**Matching a wanted band gap among crystals of space group R3m**

The task: find, among 9 crystals of space group R3m, a crystal whose band gap comes within 0.100 eV of 1.921 eV. VASP 6.6.1 computes one candidate after the other with HSE06.

The following table collects the formation energy of each candidate, as known from earlier calculations.

| candidate | formation energy (eV/atom) |
|---|---|
| ZnInAsTe | −0.478 |
| AlCdAsSe | −0.678 |
| Sc2ZnO4 | −3.043 |
| KNO3 | −1.002 |
| ZnHg2PbS4 | −0.383 |
| MgZn3Se2S2 | −1.046 |
| AgAsSeS | −0.041 |
| MgCdSe2 | −1.082 |
| ZnS | −0.943 |

For crystals of space group R3m, earlier results link the two properties in opposite directions: where the formation energy is higher, the band gap is mostly smaller. That pattern steers the search.

For ZnS, the first candidate, the calculation returns 3.345 eV.

To bring the value down, we try AgAsSeS, with a formation energy of −0.041 eV/atom, which is higher. It returns 0.654 eV.

On a straight line, the target sits at a formation energy around −0.466 eV/atom. We pick ZnInAsTe, whose formation energy of −0.478 eV/atom comes closest, and obtain 0.946 eV.

Since the value lies below the target, we choose AlCdAsSe for its lower formation energy, −0.678 eV/atom. Its result is 1.968 eV.

With that, the search finds its crystal and ends.